# Screening crystals that contain oxygen for a chosen minimum direct gap

We search 12 crystals that contain oxygen for one with a minimum direct gap of 2.75 eV, within 0.10 eV. Each candidate is calculated separately with PBEsol in the unnamed code.

Earlier calculations provide the following values of formation energy for the candidates.

| candidate | formation energy (eV/atom) |
|---|---|
| AlCuC2O6 (R-3) | −1.613 |
| Sc2ZrPbO6 (P4/mmm) | −2.572 |
| Hf2TiSiO8 (I-4m2) | −3.236 |
| CaCr2O4 (I4_1/amd) | −2.284 |
| Sr2LaTaO6 (Pmm2) | −3.005 |
| ScNbO4 (P2_1) | −3.144 |
| LaLuY2O6 (Pm) | −3.538 |
| Zr2HfO6 (P-3m1) | −3.481 |
| NbInO4 (P-4m2) | −2.203 |
| InNi2PO6 (R3) | −1.337 |
| Sr2TiSnO6 (Fm-3m) | −2.768 |
| Mg2Zn3O5 (R3m) | −1.931 |

Earlier results show a trend for crystals that contain oxygen. A higher formation energy usually comes with a smaller minimum direct gap. We choose candidates with this in mind.

1. First candidate: InNi2PO6, with 1.02 eV.
2. That falls short. A lower formation energy should help, so we take Sc2ZrPbO6 with −2.572 eV/atom. It yields 1.13 eV.
3. Below target. LaLuY2O6 has a lower formation energy, −3.538 eV/atom, and gives 4.04 eV.
4. The linear estimate is a formation energy of about −3.110 eV/atom. The closest remaining candidate is ScNbO4, at −3.144 eV/atom, which gives 2.74 eV.

This is the crystal we wanted. We stop here.